# Search among crystals of two elements for a target density

Runs with SevenNet-0+D3(BJ) in SevenNet 0.13.0 are used to find a crystal with a density of 2.219 g/cm³, within 0.100 g/cm³. There are 12 crystals of two elements to choose from, and they are calculated one at a time. The following table gives the mean atomic mass of each candidate, known beforehand.

```
candidate    structure  mean atomic mass (u)
SrH2          fluorite                  29.9
ZrO2            P2_1/c                  41.1
Al4C3             R-3m                  20.6
In2Te3              Cm                 122.5
TiO2            P6_222                  26.6
CaBr2           rutile                  66.6
Ca2Si             Pnma                  36.1
MgSe         rock salt                  51.6
CaBr2        CdI2 type                  66.6
GaTe              C2/m                  98.7
CuBr       zinc blende                  71.7
SnS2         CdI2 type                  60.9
```

Within crystals of two elements, the density is mostly higher where the mean atomic mass is higher. This rule from earlier results directs the search. The first run is for CaBr2 (CdI2 type). It gives 3.446 g/cm³. This is above the target. The next crystal is Ca2Si, whose mean atomic mass of 36.1 u is lower. It gives 2.280 g/cm³. The tolerance is met. The search ends after two runs.